Of 14 crystals that contain molybdenum, which reaches a density of 13.597 g/cm³, within 0.400 g/cm³? Calculations with MACE-MPA-0 in MACE answer this, one candidate at a time.

The following table gives the known mean atomic mass of each candidate.

| candidate | structure | mean atomic mass (u) |
|---|---|---|
| MoSi7C8 | R3m | 24.29 |
| VMoN2 | R-3m | 43.73 |
| WMoN | R3m | 97.93 |
| TiMoSi | half-Heusler | 57.30 |
| TaMoN2 | Imm2 | 76.23 |
| NbMoC | P4/nmm | 66.96 |
| Ta2Co11NiMo2 | Amm2 | 78.80 |
| CrMoB4 | R-3m | 31.86 |
| MoO3 | P6/mmm | 35.99 |
| ZrIr2MoSi2 | Pmn2_1 | 104.63 |
| Re3Mo | P6_3/mmc | 163.65 |
| MoAs | NiAs type | 85.44 |
| CoMo | P4/mmm | 77.44 |
| HfMoAs4 | Cm | 95.69 |

Within crystals that contain molybdenum, earlier results show mean atomic mass and density mostly rising together, a higher mean atomic mass with a higher density. This guides the search.

Starting with Ta2Co11NiMo2 gives a density of 11.006 g/cm³.

The result lies below the target, so WMoN is tried next, as its mean atomic mass is higher (97.93 u). It gives 13.641 g/cm³.

That is close enough to the target, and this crystal is the one looked for.